The question is which pressure brings the change in volume per atom of CoSb6Te2 (P-62m) to −6.0 % within 0.2 %. It is answered by runs with LDA in the unnamed code. Results can be obtained at 1, 2, 3 and 4 GPa only.

The first run, at 2 GPa, gives −3.3 %. The value is above the target. With one point the direction is unknown. A second run at 3 GPa gives −4.7 %. Joined by a straight line, the last two runs reach the target at about 3.9 GPa. So the next run is at 4 GPa, the nearest setting available. It gives −6.0 %. The result is close enough to the target. No further runs are needed.